For GaAlP2 (P3m1), I look for the share of Ga replaced by In at which the density comes to 3.311 g/cm³, within 0.020 g/cm³, using MACE-MPA-0 in MACE. I can run the calculations at 0, 33.3, 66.7 and 100 % and at no other settings.

My first run is at 66.7 %. It gives 3.459 g/cm³. The value is too high. With only one run I cannot tell the direction, so I try 100 % next and get 3.591 g/cm³. A straight line through the last two runs reaches the target at about 29 %. The nearest setting available is 33.3 %, and it gives 3.313 g/cm³. That result is close enough to 3.311 g/cm³, and the search ends after three runs.

For reference, this table collects every run from the text above, in the order in which I ran them.

| share replaced (%) | density (g/cm³) |
|---|---|
| 66.7 | 3.459 |
| 100 | 3.591 |
| 33.3 | 3.313 |